For TiNbSi4 (C2/m), the biaxial strain in the (001) plane is varied until the volume per atom comes within 0.02 Å³ of 14.25 Å³, with each setting calculated in VASP at the LDA level. Runs are possible at the following settings only: -0.75, 0, +0.75 and +1.5 %.

The initial setting is 0 %, for which the calculation gives 14.10 Å³.

The value obtained so far is too low. Since stretching a crystal usually gives it more volume, the next run is made with +0.75 %, which gives 14.24 Å³. This result is accepted as within the tolerance, and the search is concluded.